Log: screening films that contain tellurium by surface energy

Goal: among 13 films that contain tellurium, one with a surface energy of 0.28 J/m², within 0.03 J/m². I run PBEsol in CP2K 2026.2 on the candidates one after the other.

Earlier calculations give the following mean nearest-neighbour distances for the candidates:

```
candidate           crystal structure    film  mean nearest-neighbour distance (Å)
GeSb2Te2Se2(10-11)               R-3m  10.6 Å                                 2.75
PdTe(11-20)                 NiAs type   6.2 Å                                 2.70
Pb4TeSe2S(100)                   C2/m  21.3 Å                                 2.93
PtTeSe(11-20)                    P3m1   7.8 Å                                 2.52
Sc2GeTe4(100)                   I-4m2   8.9 Å                                 2.81
InTlTe2(101)                   I4/mcm  10.9 Å                                 2.93
Ge4SnTe2S3(11-20)                 R3m   6.0 Å                                 2.52
CdPbTe2(11-20)                   R-3m   8.8 Å                                 2.88
SnPbTeS(100)                     Pmmn   4.4 Å                                 2.76
RuTe2(001)                       Pa-3   6.4 Å                                 2.59
PbTe(001)                   rock salt   6.6 Å                                 3.03
GeSnTeSe(11-20)                   R3m   8.4 Å                                 2.71
GeTe(11-20)                       R3m  12.5 Å                                 2.83
```

For films that contain tellurium, earlier results suggest that when the mean nearest-neighbour distance is larger, the surface energy is mostly lower. That guides my next pick.

The first candidate is GeSnTeSe(11-20), and its surface energy comes out as 0.33 J/m².

To bring the value down I chose GeSb2Te2Se2(10-11), whose mean nearest-neighbour distance of 2.75 Å is larger. Its result is 0.36 J/m².

The result for GeSb2Te2Se2(10-11) moved away from the target, against the rule of thumb, so the mean nearest-neighbour distance is not all that counts. To bring the value down I chose Sc2GeTe4(100), whose mean nearest-neighbour distance of 2.81 Å is larger. Its result is 0.36 J/m².

The result is above the target, so I picked CdPbTe2(11-20), with a larger mean nearest-neighbour distance of 2.88 Å. Result: 0.30 J/m².

This is within tolerance, so the search ends here after four runs.